At which biaxial strain in the (0001) plane does the in-plane stress of W4SeS7 (R3m) reach -1.644 GPa, within 0.300 GPa? This is determined by calculations with PBE+D3(BJ) in GPAW. No settings other than -1, -0.5, +0.5 and +1 % were considered in the calculations.

First, a run at +0.5 % is performed, giving 1.432 GPa. The next run used -1 %, which gave -3.022 GPa. This setting was chosen on the side indicated by physics, since more stretching needs more tensile stress and the preceding value was too high. A straight line through the last two runs reaches the target at about -0.54 %. The nearest available setting is -0.5 %, which gives -1.484 GPa. The deviation from the target is within the tolerance. The search was therefore closed.